Question: which of the 9 sheets that contain gallium reaches a minimum direct gap of 2.09 eV, within 0.04 eV? It is answered by calculating one candidate at a time with PBEsol+D3 in SIESTA 5.4.2.

Known mean nearest-neighbour distances of the candidates, from earlier calculations, are listed below.

\begin{tabular}{lrr}
\hline
candidate & form & mean nearest-neighbour distance (Å) \\
\hline
GaInS2 & single layer & 2.4392 \\
GaTe & 2 layers & 2.5495 \\
GaInSe2 & single layer & 2.5654 \\
Ga2SeS & parallel, S over Se & 2.4031 \\
Ga2TeSe & single layer & 2.4996 \\
GaSe & single layer & 2.4482 \\
Ga4SeS3 & 2 layers & 2.3613 \\
GaInTe2 & turned 180°, Te over a hollow & 2.6808 \\
GaS & single layer & 2.3402 \\
\hline
\end{tabular}

To choose the next candidate, use the trend seen earlier for sheets that contain gallium: those with a larger mean nearest-neighbour distance mostly have a smaller minimum direct gap. The first candidate is GaInTe2, with a minimum direct gap of 0.84 eV. The result lies below the target, so Ga2TeSe, whose mean nearest-neighbour distance is smaller at 2.4996 Å, is tried. It gives 1.40 eV. Too low. Next is Ga2SeS, chosen for its smaller mean nearest-neighbour distance of 2.4031 Å, and it gives 2.08 eV. Here the crystal meets the target of 2.09 eV, and no further candidates need checking.